**Finding a crystal with a set elastic constant C44 among elemental crystals**

Among 12 elemental crystals, the aim was an elastic constant C44 of 55.28 GPa to within 6.00 GPa. Each candidate was calculated in turn with SevenNet-l3i5 in SevenNet 0.13.0. Each candidate's mean nearest-neighbour distance, taken from earlier calculations, is given in the table.

```
candidate	structure	mean nearest-neighbour distance (Å)
Bi	Pm-3m	3.277
Th	fcc	3.568
Re	fcc	2.776
Al	fcc	2.856
Sr	bcc	4.063
Mn	bcc	2.428
Sn	diamond	2.881
Al	hcp	2.826
Tc	hcp	2.726
Co	fcc	2.492
Te	Pm-3m	3.197
Ir	fcc	2.741
```

In earlier results for elemental crystals, the elastic constant C44 was mostly lower when the mean nearest-neighbour distance was larger. The candidates were chosen with this in mind.

The elastic constant C44 of Al (fcc), the first candidate, was 15.65 GPa. To bring the value up, we picked Co, with a smaller mean nearest-neighbour distance of 2.492 Å, and obtained 116.77 GPa. The linear estimate pointed to a mean nearest-neighbour distance of about 2.713 Å. Among the remaining candidates, Tc was nearest with 2.726 Å, and it gave 52.37 GPa. With this result the crystal was identified, and the search was complete.